The pressure that brings Na2ScBiSb (P4/nmm) to the wanted mean nearest-neighbour distance

You want to know what pressure brings the mean nearest-neighbour distance of Na2ScBiSb (P4/nmm) to 3.0421 Å, give or take 0.0030 Å. I find out with PBEsol in SIESTA. I can run the calculations at 0, 0.5, 1, 1.5 and 2 GPa and at no other settings.

My first run is at 1 GPa. It gives 3.0273 Å. The value so far is too low. Since pressure usually brings the atoms closer together, I move to 0.5 GPa, which gives 3.0411 Å. This lies within the tolerance, so I stop the search.